## Progress on matching a set density among crystals of two elements

We set out to find which of 9 crystals of two elements has a density of 4.99 g/cm³, within 0.30 g/cm³, calculating the density with LDA in VASP 6.6.1 for one candidate at a time. The following table lists the candidates together with their mean atomic mass, known in advance.

\begin{tabular}{lrr}
\hline
candidate & structure & mean atomic mass (u) \\
\hline
Li2Cl3 & R-3c & 24.05 \\
AlIr & CsCl type & 109.60 \\
MgB2 & P6/mmm & 15.31 \\
FeAs & zinc blende & 65.38 \\
NbMo & P4/mmm & 94.43 \\
LaIn3 & Cu3Au type & 120.84 \\
AlRu3 & Fm-3m & 82.55 \\
MgTe & zinc blende & 75.95 \\
CdAg & P4/mmm & 110.14 \\
\hline
\end{tabular}

Earlier results for crystals of two elements show that those with a higher mean atomic mass mostly also have a higher density, and this was used to guide the choice of candidates.

Our starting point was AlIr, for which the calculation gave 13.78 g/cm³. This is too high, so we turned next to a crystal with a lower mean atomic mass, namely Li2Cl3, whose mean atomic mass is 24.05 u. It gave 2.33 g/cm³. As that fell short of the target, FeAs followed, a crystal with a higher mean atomic mass (65.38 u), and it gave 6.42 g/cm³. After three runs, the search closes without finding the crystal it was looking for. The rule behind the search, applied to the results so far, calls for a mean atomic mass between 24.05 u and 65.38 u, but no candidate that remains untried lies within those bounds. Of the crystals computed, FeAs came closest, with 6.42 g/cm³.